Among 15 crystals that contain cadmium, we look for one whose minimum direct gap comes to 1.368 eV, allowing 0.060 eV. The minimum direct gap is obtained with LDA in FLEUR MaX-R8.1, candidate by candidate. Before these calculations, all structures were relaxed with r2SCAN. The following table gives the mean atomic mass, known already, for all candidates.

| candidate | mean atomic mass (u) |
|---|---|
| MgCd2Te3 (P3m1) | 105.3 |
| CdS (P6_3mc) | 72.2 |
| CdSe (zinc blende) | 95.7 |
| Cd3Te2Se (Imm2) | 111.9 |
| Cd4Se3S (P3m1) | 89.8 |
| BaCd2P2 (P-3m1) | 84.8 |
| Zn2CdS3 (P3m1) | 56.6 |
| Mg2Cd4Se3S3 (P3m1) | 69.3 |
| Zn5CdS6 (P3m1) | 52.6 |
| ZnCdGe2O6 (R3) | 41.9 |
| Zn2CdSeS2 (P3m1) | 64.4 |
| ZnCdTeSe (Pmm2) | 96.1 |
| CdS (zinc blende) | 72.2 |
| MgCdO2 (Pmmn) | 42.2 |
| MgCdO2 (R-3m) | 42.2 |

Among crystals that contain cadmium, a higher mean atomic mass has mostly gone together with a smaller minimum direct gap in earlier results, and the search makes use of this.

A first calculation, for Zn2CdSeS2, yields a minimum direct gap of 0.959 eV. This is too low, so a crystal with a lower mean atomic mass comes next: MgCdO2 (Pmmn), with 42.2 u. It gives 1.582 eV. Fitting a straight line to the last two results gives about 49.8 u as the mean atomic mass for the target. With 52.6 u, Zn5CdS6 is the nearest candidate left, and it comes out at 1.377 eV. Since this falls within the tolerance, the search is complete and this crystal is the answer.